We search for the pressure that sets the minimum direct gap of MoN2 (P6_3/mmc) to 1.324 eV within 0.008 eV. Each run uses PBEsol in VASP 6.6.1. Calculations are available only at 0, 5, 10, 15 and 20 GPa.

The initial setting is 0 GPa. It yields 1.305 eV. The first run used a setting at one end of the range and gave a value that is too low. Only settings on one side remain. The next run therefore uses 5 GPa, which gives 1.346 eV. Between 0 GPa and 5 GPa, two neighbouring settings, the result passes the target of 1.324 eV. Both results lie outside the tolerance. With 1.305 eV, 0 GPa is the closer of the two. The target would be reached at roughly 2.3 GPa on a straight line.